**A target maximum zone-centre phonon frequency without LO shift among crystals that contain silver**

Here are 12 crystals that contain silver. We want one whose maximum zone-centre phonon frequency without LO shift comes to 92 cm⁻¹, within 9 cm⁻¹. Candidates are calculated one after another with PET-OMat-S in UPET 0.3.1. Previous work has computed the mean nearest-neighbour distance for each candidate. The table collects these values.

| candidate | structure | mean nearest-neighbour distance (Å) |
|---|---|---|
| In3Cu3Ag4 | Amm2 | 2.808 |
| Ta3Ag | Cu3Au type | 2.941 |
| Ag2Pb3 | P-3m1 | 3.070 |
| AlAgTeSe | Cc | 2.552 |
| Ag3BrCl2 | P-6m2 | 2.830 |
| BaAgBi | P6_3/mmc | 3.189 |
| NiCu2Ag3Sn2 | Amm2 | 2.738 |
| La2ZnAg2Sn | Pc | 2.856 |
| CoCu2Ag | P4/mmm | 2.552 |
| AgInTe2 | P-42_1m | 2.901 |
| CdAg2SiSe2S2 | C2 | 2.353 |
| NiAg | WC type | 2.720 |

Past calculations on crystals that contain silver point to a trend. A larger mean nearest-neighbour distance mostly comes with a lower maximum zone-centre phonon frequency without LO shift. This guides the choice of candidates.

We start with Ag3BrCl2. The calculation gives 190 cm⁻¹. This is above the target. A candidate with a larger mean nearest-neighbour distance should help, and Ag2Pb3 has one, at 3.070 Å. Its result is 89 cm⁻¹. This crystal matches 92 cm⁻¹ closely enough. The search is over.